For TaBrN (Cmmm), the pressure giving a density of 9.21 g/cm³, within 0.05 g/cm³, is located through PBE calculations in VASP 6.6.1. Calculations can be set up at 0, 4, 8 and 16 GPa and at no other settings.

Run 1 is at 0 GPa: 8.70 g/cm³.

The current value is too low, and pressure raises the density. The search therefore moves to 8 GPa. The result there is 9.19 g/cm³. The target is met within the tolerance, which ends the search.